Search for the pressure that brings the mean nearest-neighbour distance of Sb4N3F3 (C2/m) to 2.1766 Å, within 0.0010 Å, using PBEsol calculations in VASP. The available settings are 0, 3, 6 and 12 GPa. No runs are possible between or beyond them.

Starting at 0 GPa gives 2.1860 Å.

As the value is too high and pressure usually brings the atoms closer together, the search moves to 3 GPa. This gives 2.1762 Å.

That meets the target of 2.1766 Å within tolerance. No further runs needed.

For exactly 2.1766 Å, interpolation between the runs gives a setting of about 2.88 GPa.